Among 12 crystals that contain gallium, one with an elastic constant C33 of 236 GPa is sought, within 10 GPa. The candidates are calculated one by one with PBEsol in VASP 6.6.1.

The following values of the mean nearest-neighbour distance were calculated earlier. There is one per candidate.

```json
[
  {"candidate": "AlGa2In2As5 (I-4m2)", "mean nearest-neighbour distance (Å)": 2.513},
  {"candidate": "Ga2InB2P5 (I-4m2)", "mean nearest-neighbour distance (Å)": 2.180},
  {"candidate": "GaBSbP (P3m1)", "mean nearest-neighbour distance (Å)": 2.148},
  {"candidate": "AlGa2P2N (P3m1)", "mean nearest-neighbour distance (Å)": 2.157},
  {"candidate": "Ga3Co (P4/mmm)", "mean nearest-neighbour distance (Å)": 2.533},
  {"candidate": "GaCuSe2 (R-3m)", "mean nearest-neighbour distance (Å)": 2.323},
  {"candidate": "ScAl2GaN4 (P4mm)", "mean nearest-neighbour distance (Å)": 2.012},
  {"candidate": "Al2GaIn3N6 (P3m1)", "mean nearest-neighbour distance (Å)": 1.977},
  {"candidate": "GaInAs2 (R-3m)", "mean nearest-neighbour distance (Å)": 2.703},
  {"candidate": "AlGa2As3 (I-4m2)", "mean nearest-neighbour distance (Å)": 2.455},
  {"candidate": "AlGaCO (P6_3mc)", "mean nearest-neighbour distance (Å)": 1.930},
  {"candidate": "NbGaN2 (P3m1)", "mean nearest-neighbour distance (Å)": 1.981}
]
```

The choice of candidate relies on earlier results for crystals that contain gallium. In those results, the elastic constant C33 is mostly lower where the mean nearest-neighbour distance is larger.

First, NbGaN2 is calculated. It gives 380 GPa. The last result is too high. A larger mean nearest-neighbour distance should help, so GaCuSe2 (2.323 Å) is calculated. It gives 235 GPa. This crystal meets the target. No further candidates were checked.